Which of 14 crystals of space group Pmm2 has a density of 3.6 g/cm³, within 0.3 g/cm³? To find out, the density is calculated with PBE in SIESTA 5.4.2, one candidate at a time.

The following table gives the known mean atomic mass for every candidate.

```
candidate    mean atomic mass (u)
In3Au2Pd2Sn                 133.7
Ni2PdPt                     104.7
TiTaNb2Si4                   65.9
Ta2NbCrP4                    78.8
Hg3SbP                      150.9
SrZr2PbO6                    57.3
Ag5AuSn2                    121.7
Ni2SiGe                      54.5
CuAuPdSn                    121.4
Zr3Zn                        84.8
Y3SiGeF                      64.4
PdIrSi2                      88.7
NaInSO                       46.5
CsAlSO                       52.0
```

Earlier results for crystals of space group Pmm2 offer a useful guide: among them, a higher mean atomic mass mostly goes with a higher density. That pattern shapes the choice of which candidate to try.

The search starts with PdIrSi2, which gives 10.4 g/cm³. Since the value is above the target, the search moves to a crystal with a lower mean atomic mass, namely NaInSO (46.5 u), which gives 3.6 g/cm³. That falls inside the tolerance, so this is the crystal the search set out to find.